This search looks for the pressure that brings the mean nearest-neighbour distance of ZrNb3Al2C2 (P3m1) to 2.3268 Å within 0.0010 Å, using SIESTA with LDA. Calculations are possible at 0, 1.5, 3 and 6 GPa, and at no other settings.

Our first setting is 0 GPa, which gives 2.3479 Å. Running 1.5 GPa next gives 2.3423 Å. This setting was chosen because the value was too high and pressure usually brings the atoms closer together. Going by a straight line through the two latest results, the target should be at roughly 5.7 GPa. So we take 6 GPa, the nearest available, and obtain 2.3267 Å. That is close enough to 2.3268 Å, and the search ends after three runs.